Finding the share of In replaced by Ga that gives AlIn3O6 (R3) a chosen band gap

For AlIn3O6 (R3), the question is which share of In replaced by Ga brings the band gap to 2.0 eV within 0.1 eV. Calculations with PW91 in GPAW 26.7.0 were used to find out. The geometries come from an earlier relaxation with PBE. Because the available runs cover just 0, 33.3, 66.7 and 100 %, the question can only be answered to the resolution of these settings.

At 0 %, the first calculation gives 1.6 eV. The first run used the setting at one end of the available range, and the value it gave was too low. This meant that only the settings on one side of it were left to try, so the next run used 33.3 %, which gave 2.0 eV. This lies close enough to the target of 2.0 eV, and the search was therefore stopped after two runs.